Search among crystals that contain tellurium for a given band gap

A crystal with a band gap of 1.833 eV (tolerance 0.070 eV) is sought among 10 crystals that contain tellurium. Each candidate is calculated in turn, using PBEsol in VASP. The formation energy of each candidate, taken from earlier calculations, is listed below.

\begin{tabular}{lrr}
\hline
candidate & structure & formation energy (eV/atom) \\
\hline
GeSnTe2 & P4/mmm & -0.16 \\
Cd4PbTe4Se & R3m & -0.34 \\
Ca4Te3S & Pm-3m & -1.71 \\
GaAuTe2 & I4/mcm & 0.11 \\
Cs2TeCl6 & Fm-3m & -1.39 \\
Ta4Te5Se & Pm & -0.39 \\
Pd4Te5Se3 & R3 & -0.32 \\
CsLaTi2Te6 & P-6m2 & -0.85 \\
Mg7HgTe8 & Pm & -0.73 \\
Ge4TeSe2S & Cm & -0.20 \\
\hline
\end{tabular}

Among crystals that contain tellurium, earlier results indicate that a higher formation energy mostly goes with a smaller band gap. The choice of candidates was guided by this.

First run, Ta4Te5Se: band gap 0.000 eV. Since the result is too low, Cs2TeCl6 follows, its formation energy being lower at -1.39 eV/atom. It gives 2.584 eV. Since the result is too high, CsLaTi2Te6 follows, its formation energy being higher at -0.85 eV/atom. It gives 0.000 eV. End of search, target 1.833 eV. The formation energy of the wanted crystal is placed between -1.39 eV/atom and -0.85 eV/atom by the results so far and by the guiding rule. None of the remaining candidates has a formation energy in this interval. Of the crystals computed, Cs2TeCl6 came closest, with 2.584 eV.